The question here is which of 11 crystals that contain cadmium has a band gap of 1.360 eV, within 0.050 eV. The band gap is calculated for one candidate at a time with PBE in GPAW with local orbitals.

The table below gives the mean atomic mass of each candidate, which is available before the search begins.

```
candidate	mean atomic mass (u)
BeCdHgTe3 (P3m1)	117.47
MnCdTe2 (P312)	105.64
MgZn5Cd2Se8 (P3m1)	75.49
Cd2P2O7 (C2/m)	36.25
ZnCdSe2 (P3m1)	83.93
MgZnCdS3 (P3m1)	49.71
MgZn5Cd2Te8 (P3m1)	99.80
Cd4SeS3 (Cm)	78.10
MgCd2SeS2 (P3m1)	65.37
CdHgS2 (C2)	94.28
MgZn5Cd2S8 (P3m1)	52.03
```

For crystals that contain cadmium, a higher mean atomic mass has mostly been found together with a smaller band gap in earlier results. The search uses this to decide which candidate to calculate next.

The first calculation, for BeCdHgTe3, yields 0.343 eV. The result falls short of the target, so the search moves to ZnCdSe2, whose mean atomic mass of 83.93 u is lower. It gives 0.632 eV. This is too low, so the next candidate should have a lower mean atomic mass. The choice is MgCd2SeS2, whose mean atomic mass is 65.37 u, and it gives 1.381 eV. Since the result lies within the tolerance around the target of 1.360 eV, this crystal is the one sought, and the search is complete.